Searching films with (010) faces for a target ionisation energy

The search covers 9 films with (010) faces and seeks an ionisation energy of 5.26 eV, within 0.09 eV. The ionisation energy of each candidate is calculated separately with HSE06@PBE in GPAW. Structural relaxation preceded these calculations and was performed with r2SCAN.

For each candidate, the band gap is known from earlier calculations and is given below.

```
candidate,crystal structure,film,band gap (eV)
Al6SbAs3P2(010),Cm,6.1 Å,1.6
Al4GaSb4As(010),Cm,6.5 Å,0.7
ZnCdTe2(010),Cm,4.4 Å,2.9
LiBO2(010),P2_1/c,10.9 Å,6.9
LaAsTe(010),Pnma,8.3 Å,1.3
Ta2O5(010),Pmmn,6.5 Å,3.8
AlB2N3(010),Cc,12.1 Å,3.8
Zn2SnO4(010),Pbam,9.7 Å,3.3
Cd3SeS2(010),Imm2,18.8 Å,1.9
```

For films with (010) faces, earlier results indicate that the band gap and the ionisation energy mostly rise together: a larger band gap tends to accompany a higher ionisation energy. The choice of candidates follows this.

1. The calculation for Ta2O5(010), taken first, yields 6.82 eV.
2. This result is too high, so the next candidate has a smaller band gap: Al4GaSb4As(010), with 0.7 eV. It gives 5.28 eV.

With this result the search for a crystal matching 5.26 eV is complete.